We want to find the pressure at which CdS (zinc blende) has a density of 4.99 g/cm³, give or take 0.01 g/cm³. To find it, we run PBEsol calculations in Quantum ESPRESSO. The available settings are limited to 0, 1, 2 and 4 GPa.

Starting at 0 GPa, the result is 4.83 g/cm³.

Our current value is too low, and pressure raises the density. The search therefore moves to 1 GPa, which gives 4.91 g/cm³.

Drawing a straight line through the last two results, we expect the target near 2.0 GPa. We take the closest available setting, 2 GPa, and get 4.98 g/cm³.

The result falls within the tolerance, so the search is finished after three runs.